We want to find the biaxial strain in the (001) plane that brings the strain normal to the plane of InTe (rock salt) to 0.259 %, within 0.060 %. The strain normal to the plane is calculated with LDA, using the unnamed code. Calculations can be run only at the following settings: -1, -0.5, +0.5 and +1 %.

Starting at +1 %, the calculation gives -0.636 %. With the result too low, the choice of the next setting follows from the fact that a crystal that is stretched in a plane usually gets thinner across it. Running -0.5 % gives 0.298 %. With this result inside the tolerance, the search for 0.259 % is complete after two runs.